The question here is which compressive stress along z gives AlN (wurtzite) a width of the top valence band of 2.30 eV, within 0.01 eV. We calculate the width of the top valence band with PBE, using the unnamed code. Our runs are limited to the settings -5, -2, -1 and 0 GPa.

We begin with a run at 0 GPa, which gives 2.34 eV. I start at one end of the range, and the result is too high. This leaves settings on one side only. With -1 GPa, the value becomes 2.32 eV.

From a linear estimate based on the last two runs, we expect the target near -2.0 GPa. We run at -2 GPa, the closest available setting, and obtain 2.29 eV. The result falls within the tolerance, so no further run is needed.